# Adjusting thickness of a film with (110) faces to reach a target minimum direct gap for K2O (antifluorite)

PBEsol calculations in the unnamed code are used to find the thickness of a film with (110) faces at which K2O (antifluorite) has a minimum direct gap of 1.031 eV, to within 0.010 eV. Runs are limited to 4.5, 6.7, 9 and 11.2 Å.

Run 1 at 9 Å yields 1.210 eV. Above target. To find the direction, a second run at 6.7 Å: 1.154 eV. The last step moved toward the target but fell short, so 4.5 Å is next. It gives 1.031 eV. That is near enough to 1.031 eV, so the search ends after three runs.

The table gives every run in the order it was carried out.

| thickness (Å) | minimum direct gap (eV) |
|---|---|
| 9 | 1.210 |
| 6.7 | 1.154 |
| 4.5 | 1.031 |